For MoSiC2 (P-4m2), the pressure is sought at which its density comes to 5.405 g/cm³, within 0.009 g/cm³, by means of PBEsol calculations performed with VASP. Calculations are available only at 0, 2.5, 5 and 7.5 GPa, so the answer can be given only in terms of these settings.

At 2.5 GPa, the initial run produces 5.349 g/cm³. The value obtained so far is too low, and since pressure raises the density, the next run was placed at 7.5 GPa, which gave 5.465 g/cm³. A linear estimate based on the last two runs puts the target near 4.9 GPa. Since the closest setting available is 5 GPa, the run is made there, with a result of 5.408 g/cm³. Since this agrees with the target of 5.405 g/cm³ within the tolerance, no further runs are needed.